### Finding the biaxial strain in the (001) plane that gives NbMo3SeS7 (Pm) a target volume per atom

Target: a volume per atom of 17.59 Å³ for NbMo3SeS7 (Pm), within 0.09 Å³. Setting varied: biaxial strain in the (001) plane. Each run is calculated with r2SCAN+D3(BJ) in VASP. Only the settings -3, -1.5, 0, +1.5 and +3 % are supported for runs.

The initial run is made at +3 % and gives 19.41 Å³. The result is too high, and because stretching a crystal usually gives it more volume, the search moves to 0 %. This run gives 18.47 Å³. The last two runs define a straight line that meets the target at about −2.8 %. The nearest possible setting, −3 %, yields 17.58 Å³. With this result inside the tolerance, the workflow finishes after three runs.

All runs from the steps above are collected in the following table in chronological order.

```
strain (%),volume per atom (Å³)
3,19.41
0,18.47
-3,17.58
```